This study searches among 14 indium-doped crystals for one with a substitution energy of 1.03 eV, to within 0.07 eV, calculating candidates one by one with SevenNet-0 in SevenNet 0.13.0. Previous calculations supply the change in volume per atom of all candidates, as shown in the table below.

```
candidate,crystal structure,defect,change in volume (%)
Mg2ZnO3,C2/c,"In-doped, cell of 36 atoms",3.31
SiGe,zinc blende,"In-doped, cell of 32 atoms",1.69
Hf8Al3Ge,P422,"In-doped, cell of 24 atoms",1.54
MgZn2CdS4,R3m,"In-doped, cell of 32 atoms",1.66
Cd2HgTe3,Pm,"In-doped, cell of 24 atoms",0.49
WSiGe,I4mm,"In-doped, cell of 27 atoms",2.40
Ru4Si3Ge,R3,"In-doped, cell of 32 atoms",1.19
ZnSiN2,Pna2_1,"In-doped, cell of 32 atoms",2.72
Al2CdTe4,I-4,"In-doped, cell of 35 atoms",0.38
Mg2Al3GaO8,C2/m,"In-doped, cell of 28 atoms",5.27
Si3Ge2,R-3m,"In-doped, cell of 30 atoms",1.47
Si7Ge,R3,"In-doped, cell of 32 atoms",1.00
Si3Ge2SnC2,P3m1,"In-doped, cell of 32 atoms",2.45
GaAs,wurtzite,"In-doped, cell of 36 atoms",1.23
```

The search is guided by a trend seen in earlier results for indium-doped crystals, where a larger change in volume per atom mostly comes with a higher substitution energy.

The first calculation, for In-doped Cd2HgTe3, yields a substitution energy of 0.17 eV. To raise the value toward the target, we move to a larger change in volume per atom with In-doped GaAs, whose change in volume per atom is 1.23 %. Its result is 0.33 eV. The result lies below the target, so the next choice is In-doped SiGe, with a larger change in volume per atom of 1.69 %. This gives 0.42 eV. A straight line through the last two results puts the target at a change in volume per atom of about 4.81 %. Of the candidates left, In-doped Mg2Al3GaO8 (5.27 %) comes nearest, and it gave 5.39 eV. A straight line through the last two results puts the target at a change in volume per atom of about 2.13 %. Of the crystals left, In-doped WSiGe comes nearest (2.40 %), and it gives 1.72 eV. No untried candidate has a change in volume per atom between 1.69 % and 2.40 %, which is the range that the results and the search rule point to. The nearest value found was 0.42 eV, for In-doped SiGe. For this reason the search is closed without a match.